# Biaxial strain in the (001) plane as a control on the Fermi velocity of AlCuSe2 (Amm2)

Calculations with LDA in GPAW are used to determine the biaxial strain in the (001) plane at which AlCuSe2 (Amm2) has a Fermi velocity of 8.287 ×10⁵ m/s, to within 0.040 ×10⁵ m/s. All calculations start from crystal structures that were first relaxed with rev-vdW-DF2. It should be kept in mind that the calculations were restricted to -1, 0, +1 and +2 %.

We begin at 0 %, where the calculation yields 8.525 ×10⁵ m/s. As the result is too high and the direction of change is not yet known, a second calculation at +2 % follows, giving 7.990 ×10⁵ m/s. From a linear estimate based on the last two runs, the target should lie near +0.9 %. A run at the nearest available setting, +1 %, gives 8.278 ×10⁵ m/s. That result is close enough to the target, so no further runs are needed. In total the search took three runs.